Using VASP 6.6.1 and rSCAN, the minimum direct gap of 15 crystals of three elements is calculated candidate by candidate until one reaches 4.96 eV within 0.20 eV. All geometries come from an earlier relaxation with r2SCAN.

For every candidate, the mean atomic mass is known in advance:

```
candidate,structure,mean atomic mass (u)
CaCdO2,P4/mmm,46.1
Ga3AlAs4,P3m1,67.0
SiGe5N8,R-3m,35.9
InAlSb2,P3m1,96.3
ScGaO3,Pnma,32.5
ScAlN2,R3m,25.0
WMoO6,Imma,47.0
TaNbO5,Pmm2,50.6
Al4GeO8,C2/m,23.7
LiCu7O4,C2/m,43.0
Na2TaO3,C2/m,45.8
CdPb2Te3,P-3m1,151.6
Ba3In2O6,I4/mmm,67.1
ZrTi3O8,P-4m2,30.2
MgZnO2,Cmmm,30.4
```

Here we rely on earlier results for crystals of three elements, in which a higher mean atomic mass mostly goes together with a smaller minimum direct gap.

A first calculation on MgZnO2 returns 2.59 eV. To bring the value up, the next candidate has a lower mean atomic mass: Al4GeO8 (23.7 u). It returns 4.79 eV. Here we have found the crystal in question, and no further run is needed.